Setting the volume per atom of In2TeS (Fmmm) by pressure

The question is at which pressure the volume per atom of In2TeS (Fmmm) reaches 24.75 Å³, within 0.20 Å³. I answered it with PBEsol calculations in VASP. Any run would have to use one of 0, 1, 2 and 4 GPa.

I started at 0 GPa. That gives 28.06 Å³. The current value is too high. The relevant fact here is that pressure lowers the volume per atom. Following it, the next setting is 2 GPa. That run gives 25.92 Å³.

From the last two runs, a linear estimate gives about 3.1 GPa. The closest available choice is 4 GPa. The result there is 24.67 Å³. This one is within the tolerance. The search is finished.

Below are all the runs I just described, in the order they were made.

\begin{tabular}{lr}
\hline
pressure (GPa) & volume per atom (Å³) \\
\hline
0 & 28.06 \\
2 & 25.92 \\
4 & 24.67 \\
\hline
\end{tabular}